Calculations with HSE06@PBE in GPAW 26.7.0 were used to find the strain along [100] under uniaxial stress at which the band gap of Be3B2O6 (P4_2/mnm) came to 9.632 eV, to within 0.006 eV. Before these calculations, all structures had been relaxed with PBEsol. Runs were available for -3, -2, -1 and 0 %, and only for these.

The first run, at 0 %, gave 9.576 eV. With the first run at the end of the range and its value too low, only one direction was left to search. The run at -1 % followed and returned 9.603 eV. A linear estimate from the last two runs put the target at about -2.1 %. The run was made at -2 %, the closest setting available, and gave 9.636 eV. This was within the tolerance, and the search ended after three runs.